I want to find the share of N replaced by O at which AlN (wurtzite) has a maximum gap near the Fermi level of 4.012 eV, within 0.020 eV. For this I use PBE+D3(BJ) in CP2K. These values rest on structures that had already been relaxed, using PBEsol rather than the present method. My calculations are limited to the following settings: 0, 2.78, 4.17 and 6.25 %.

To start, I take 0 % and get 4.438 eV. My first run used a setting at one end of the range, and the value came out too high. That leaves settings on one side only, so I try 4.17 % next, which gives 4.105 eV. The linear estimate from the last two runs is about 5.3 %. The nearest setting I can use is 6.25 %, and there I obtain 4.008 eV. The result lies within the tolerance of the target, so I am done after three runs.

The table below lists all the runs I have just described, in the order in which I made them.

```
share replaced (%)	max. gap near the Fermi level (eV)
0	4.438
4.17	4.105
6.25	4.008
```